**Finding the thickness of a film with (001) faces that gives BaI2 (Pnma) a target band gap**

For BaI2 (Pnma) we ask which thickness of a film with (001) faces gives a band gap of 3.991 eV within 0.030 eV. The answer comes from a series of PBE calculations carried out in SIESTA. We can only run the calculation at the following settings: 5.4, 10.8, 16.3 and 21.7 Å.

At 10.8 Å, the starting point, the result is 4.436 eV.

We are above the target and need a second point to find the direction. At 5.4 Å the result is 4.543 eV.

That moved us away from the target. The next run is at 16.3 Å, on the other side, and gives 3.999 eV.

With this, we are within the tolerance of the target, and no further runs are needed.

For reference, all of these runs are collected here in the order they were carried out.

```
thickness (Å)  band gap (eV)
10.8                   4.436
5.4                    4.543
16.3                   3.999
```